Which share of Sr replaced by Ba gives SrO2 (Cmcm) the right distance to the site's neighbours

At which share of Sr replaced by Ba does SrO2 (Cmcm) reach a distance to the site's neighbours of 2.6243 Å, within 0.0020 Å? We answer that by running PBEsol calculations in the unnamed plane-wave code. Keep in mind that the choices are 0, 6.25, 12.5 and 25 %. We can't do a run at any other setting.

First try: 0 %, which gives 2.5255 Å. Here the first run already used the outermost setting and landed too low. With only one side left to try, we take 12.5 %, and the result is 2.6209 Å. The last step went the right way but not far enough, so we go further, to 25 %. That gives 2.6294 Å. The target of 2.6243 Å lies between the results for 12.5 % and 25 %, which are neighbouring settings, but neither one is within the tolerance. The closer of the two is 12.5 %, at 2.6209 Å. A straight line between the two results would hit the target at about 17.5 %.